The ionisation energy of 9 films with (100) faces is calculated one candidate at a time, with r2SCAN in GPAW 26.7.0, until one comes within 0.07 eV of 5.49 eV. The crystal structures were relaxed beforehand with PBEsol, a different method from the one used for these values. For each candidate, the band gap has been determined in earlier calculations:

| candidate | crystal structure | film | band gap (eV) |
|---|---|---|---|
| NbCrO4(100) | I-4m2 | 7.7 Å | 1.1 |
| Ga2AsCl(100) | Pmn2_1 | 4.0 Å | 1.5 |
| Al4GaAs5(100) | Imm2 | 4.0 Å | 2.2 |
| Na3Li2Zn5Sb5(100) | – | 11 Å, Li at the surface | 0.4 |
| SiGe3Sn2(100) | Imm2 | 8.3 Å, H-capped | 0.7 |
| LiGaS2(100) | Pmn2_1 | 17.1 Å | 2.6 |
| HfTiO4(100) | I-4m2 | 7.8 Å | 3.5 |
| AlGa2P3(100) | I-4m2 | 5.8 Å | 0.7 |
| CoSbS(100) | Pmn2_1 | 3.6 Å | 0.3 |

For films with (100) faces, a larger band gap has in earlier results usually been accompanied by a higher ionisation energy. The next candidate was selected accordingly. For the first candidate, Al4GaAs5(100), the ionisation energy comes out as 5.82 eV. The value exceeds the target. The next candidate therefore has a smaller band gap: Ga2AsCl(100), at 1.5 eV, which gives 5.46 eV. With a value of 5.46 eV, Ga2AsCl(100) meets the target of 5.49 eV. The search required two runs.